Which of these 12 crystals of space group C2 has an effective hole mass of 1.3 mₑ, to within 0.1 mₑ? We find out by calculating candidates one after another with PBE in VASP. From earlier calculations, the candidates have the following values of minimum direct gap:

```json
[
  {"candidate": "Na2TaNbO6", "minimum direct gap (eV)": 3.9},
  {"candidate": "Cs2BiSbO4", "minimum direct gap (eV)": 2.3},
  {"candidate": "LaTa2AlS8", "minimum direct gap (eV)": 1.0},
  {"candidate": "Au2SbAsO8", "minimum direct gap (eV)": 1.9},
  {"candidate": "Hg4GeSnSe8", "minimum direct gap (eV)": 0.3},
  {"candidate": "YScTa2O8", "minimum direct gap (eV)": 3.9},
  {"candidate": "TiWBi2O8", "minimum direct gap (eV)": 2.2},
  {"candidate": "HfAg2WO6", "minimum direct gap (eV)": 1.4},
  {"candidate": "Ga4N3F3", "minimum direct gap (eV)": 1.1},
  {"candidate": "Ga3In2N5", "minimum direct gap (eV)": 0.5},
  {"candidate": "MgTi2Hg3Se8", "minimum direct gap (eV)": 0.6},
  {"candidate": "HfCdSi2O7", "minimum direct gap (eV)": 3.7}
]
```

Among crystals of space group C2, those with a larger minimum direct gap mostly have a larger effective hole mass as well, judging by earlier results. That shapes which candidate we try.

Starting with MgTi2Hg3Se8, we get an effective hole mass of 1.1 mₑ.

That is too low, so we move to a crystal with a larger minimum direct gap: LaTa2AlS8, at 1.0 eV. It gives 0.5 mₑ.

That went the wrong way. LaTa2AlS8 does not follow the rule of thumb, which tells us minimum direct gap is not all that counts. On with the search. Since the value is too low, we try Au2SbAsO8, which has a larger minimum direct gap of 1.9 eV. Result: 2.0 mₑ.

Linear estimate from the last two results: a minimum direct gap of about 1.5 eV. Among the candidates left, HfAg2WO6 is closest (1.4 eV) and gives 1.5 mₑ.

The straight line through the two most recent results hits the target at about 1.2 eV in minimum direct gap. Nearest remaining is Ga4N3F3, at 1.1 eV, giving 1.2 mₑ.

This crystal fits the requirement, which wraps up the search after five runs.